### Adjustment of biaxial strain in the (001) plane to set the volume per atom of AlGaIn2O6 (Cm)

Problem: find the biaxial strain in the (001) plane at which the volume per atom of AlGaIn2O6 (Cm) reaches 12.006 Å³ within 0.030 Å³. The volume per atom is calculated with SevenNet-l3i5+D3(BJ) in SevenNet. Calculations are available only at the following settings: -2, -1, 0, +1 and +2 %.

At 0 % the calculation yields 11.870 Å³. It is known that stretching a crystal usually gives it more volume. With the present value too low, the next run uses +2 % and gives 12.134 Å³. A straight line through the last two runs reaches the target at about +1.0 %. The nearest available setting is +1 %, which gives 12.000 Å³. The result lies within the tolerance, so the search ends here.